### Progress report: searching crystals of space group C2/m for a chosen volume per atom

We are looking for a crystal among 10 crystals of space group C2/m whose volume per atom is 12.94 Å³, to within 0.07 Å³. Each candidate is calculated with EAM in LAMMPS, one after the other.

The candidates and their known mean atomic mass are listed in the table.

| candidate | mean atomic mass (u) |
|---|---|
| FeNi6 | 58.3 |
| FeCo2Pt | 92.2 |
| Ni2AgAu | 105.6 |
| CoNi2Cu | 60.0 |
| Ta4Co7Ni | 99.6 |
| Fe5CoNi4 | 57.3 |
| Ni5Au2 | 98.2 |
| Ni2PdPt | 104.7 |
| FeCo2Ni | 58.1 |
| FeCo2Pd | 70.0 |

Earlier results for crystals of space group C2/m show that those with a higher mean atomic mass mostly have a larger volume per atom. We use this to guide the choice of candidates.

For the first candidate, FeCo2Pd, the result is 12.15 Å³. Since the value is too low, we picked FeCo2Pt, which has a higher mean atomic mass of 92.2 u. The result is 11.86 Å³. Against the rule of thumb, FeCo2Pt takes us further from the target. Clearly the mean atomic mass is not the only factor. Since the value is too low, we picked Ni2AgAu, which has a higher mean atomic mass of 105.6 u. The result is 14.41 Å³. From a linear estimate through the last two points, the target corresponds to a mean atomic mass near 97.9 u. The closest candidate left is Ni5Au2, at 98.2 u, which yields 12.62 Å³. Drawing a straight line through the last two results, we expect the target at a mean atomic mass of roughly 99.5 u. Ta4Co7Ni, with 99.6 u, is the nearest remaining candidate and gives 12.98 Å³. This crystal is the one we were looking for, so the search stops here.